The aim is to find which of 11 films that contain thorium has a density of states near the Fermi level of 0.656 states/eV per atom, to within 0.020 states/eV per atom. The density of states near the Fermi level is calculated for one candidate at a time with PBEsol in the unnamed code.

The candidates and their mean nearest-neighbour distance, taken from earlier calculations, are shown below.

| candidate | crystal structure | film | mean nearest-neighbour distance (Å) |
|---|---|---|---|
| Th3LaNi4(100) | – | 14 Å, La at the surface | 2.696 |
| ThCo2Sn2(100) | P4/nmm | 4.4 Å | 2.469 |
| Th2CoN3(100) | Immm | 5.3 Å | 2.063 |
| ThZr2Cd6(11-20) | – | 8 Å, Zr at the surface | 2.971 |
| ThInNi(10-10) | P-62m | 6.3 Å | 2.728 |
| Th5Ni4Pd6Si10(100) | – | 10 Å, Ni at the surface | 2.475 |
| ThAlRh(10-10) | P-62m | 12.3 Å | 2.713 |
| ThAg2(11-20) | P6/mmm | 7.2 Å | 2.906 |
| ThMn2Ge2(100) | I4/mmm | 6.0 Å | 2.501 |
| Th4AlGa(101) | – | 9 Å, Ga at the surface | 3.009 |
| Th3Ge2(101) | P4/mbm | 5.5 Å | 2.847 |

Candidates are picked using a trend seen in earlier results for films that contain thorium, where a larger mean nearest-neighbour distance mostly goes with a higher density of states near the Fermi level.

The first calculation, for ThAlRh(10-10), gives a density of states near the Fermi level of 0.708 states/eV per atom. Since this lies above the target, the next candidate is Th3LaNi4(100), with a smaller mean nearest-neighbour distance of 2.696 Å. It gives 1.046 states/eV per atom. For Th3LaNi4(100) the result moves away from the target, which shows that the mean nearest-neighbour distance does not decide everything. As the result is too high, the search moves to a smaller mean nearest-neighbour distance, choosing Th2CoN3(100) (2.063 Å). This gives 0.664 states/eV per atom. This is the crystal that matches 0.656 states/eV per atom, so the search finishes here.